For TaNbN2 (P-6m2), we search for the biaxial strain in the (0001) plane that brings the Fermi velocity to 4.538 ×10⁵ m/s, accepting any result within 0.030 ×10⁵ m/s. All runs use PBE in Quantum ESPRESSO 7.5. Runs are available at -2, -1, 0, +1 and +2 % and at no other settings.

The first run, at 0 %, gives 4.275 ×10⁵ m/s.

This is too low. With a single run we cannot tell which direction to move, so a second run is made at −2 %. It gives 3.935 ×10⁵ m/s.

Fitting a straight line through the last two runs, we expect the target near +1.5 %. The closest setting available is +2 %, and there the result is 4.592 ×10⁵ m/s.

The target is bracketed by the runs at 0 % and +2 %. A run at +1 %, in between, gives 4.442 ×10⁵ m/s.

The target of 4.538 ×10⁵ m/s is bracketed by the results of the adjacent settings +1 % and +2 %, and neither result lies within the tolerance. This ends the search without a match. The best available is +2 %, with 4.592 ×10⁵ m/s, while a straight line between the two results gives about +1.6 % as the setting that would reach the target.

All runs discussed so far are collected in the following table, in the order they were carried out.

```
strain (%),mean Fermi velocity (×10⁵ m/s)
0,4.275
-2,3.935
2,4.592
1,4.442
```